For Hf5Al2C3 (R-3m), the task is to tune the biaxial strain in the (0001) plane until the volume per atom is 15.663 Å³, within 0.030 Å³. Each setting is calculated with SevenNet-0 in SevenNet. The setup allows runs at -3.6, -2.4, -1.2 and 0 % only, and nothing in between.

At 0 %, the starting point, the result is 16.059 Å³. Our current value was too high. Physics helps here: stretching a crystal usually gives it more volume. That fixes the side of the next setting, −2.4 %, and the run there gave 15.661 Å³. That result falls inside the tolerance, and the search ends after two runs. For exactly 15.663 Å³, interpolation between the runs gives a setting of about −2.39 %.